To find an elastic constant C11 of 90.4 GPa within 10.0 GPa among 10 crystals that contain hafnium, we calculated the candidates one at a time with SevenNet-0+D3(BJ) in SevenNet.

Earlier calculations give the volume per atom of each candidate, listed below.

| candidate | structure | volume per atom (Å³) |
|---|---|---|
| HfSi5N8 | F-43m | 9.157 |
| SrCaHf2O6 | P4/mmm | 13.801 |
| Hf2SiSnO8 | I-4m2 | 11.997 |
| ZrHfGe2O8 | I-4m2 | 11.873 |
| ZrHfS4 | I-4m2 | 22.273 |
| HfPtSnSe6 | P3m1 | 23.451 |
| Y4HfGe3O14 | R-3m | 11.722 |
| ZrHfSe4 | I-4m2 | 25.157 |
| Mg2HfSiO6 | R3 | 10.055 |
| HfSeS | P3m1 | 22.480 |

Earlier results for crystals that contain hafnium show that those with a larger volume per atom mostly have a lower elastic constant C11. This helps decide which candidate to try next. We start with Y4HfGe3O14, which gives 312.6 GPa. The result is above the target, so the next candidate should have a larger volume per atom. HfPtSnSe6, with 23.451 Å³, comes out at 88.1 GPa. This is the crystal the search was after, found after two runs.